The question was at which share of Pt replaced by Ni the lattice parameter a of PtAs2 (Pa-3) would reach 5.95 Å, within 0.01 Å, and we answered it with r2SCAN calculations in VASP 6.6.1. Only the settings 0, 25, 50, 75 and 100 % are admissible for the calculations.

To begin with we ran at 75 %, and the result was 5.82 Å. The value was below the target, but a single point did not show the direction, so we tried 100 % next and got 5.75 Å. A straight line through the last two runs reached the target at about 29 %. The nearest setting available was 25 %, and it gave 5.95 Å. This was close enough to 5.95 Å, so no further runs were needed.